Using r2SCAN in GPAW, we look for the thickness of a film with (11-20) faces at which the ionisation energy of Li2HCl (R-3m) equals 5.542 eV to within 0.020 eV. The choice is limited to 5, 8.3, 11.6 and 15 Å. Runs at other settings are not possible.

A first run at 11.6 Å yields 5.686 eV. Too high so far. We need a second point to see the trend, and a run at 5 Å gives 5.347 eV. Since the results at 5 Å and 11.6 Å bracket the target, the next run is at 8.3 Å, between the two. This gives 5.550 eV. The result lies within the tolerance, which completes the search after three runs.

All runs from this section are summarised below, listed in the order in which they were done.

| thickness (Å) | ionisation energy (eV) |
|---|---|
| 11.6 | 5.686 |
| 5 | 5.347 |
| 8.3 | 5.550 |